At which biaxial strain in the (100) plane does the density of Ta2O5 (C2/m) attain 5.555 g/cm³, within a tolerance of 0.020 g/cm³? This question is addressed by PBE calculations in VASP 6.6.1. Runs could be performed exclusively at -1, 0, +1 and +2 %, and no intermediate settings were considered.

A first calculation is made at 0 %, giving 5.663 g/cm³. The current value is too high. As stretching a crystal usually lowers its density, the appropriate next setting is +1 %, for which the calculation returned 5.582 g/cm³. The change was in the correct direction yet insufficient. Continuing to +2 % yields 5.506 g/cm³. No available setting meets the target of 5.555 g/cm³ within the tolerance. The adjacent settings +1 % and +2 % bracket it, and the nearer result is that of +1 %, namely 5.582 g/cm³. A straight line between the two results would reach the target near +1.4 %.

The following table summarises all runs in the order in which they were performed.

| strain (%) | density (g/cm³) |
|---|---|
| 0 | 5.663 |
| 1 | 5.582 |
| 2 | 5.506 |